Finding the biaxial strain in the (001) plane at which CsCl (CsCl type) reaches a target band gap

Problem: for CsCl (CsCl type), which biaxial strain in the (001) plane brings the band gap to 7.42 eV within 0.01 eV? Each trial is a G0W0@PBE calculation in VASP. The geometries come from an earlier relaxation with another method, PBE. We may compute the crystal at 0, +0.5, +1 and +1.5 % and at no other setting.

The first run, at 0 %, gives 7.47 eV.

Result of the first run: too high, at the end of the range. Hence the search continues on the one remaining side, with +0.5 %, which gives 7.43 eV. Close enough to 7.42 eV, within the tolerance. Done.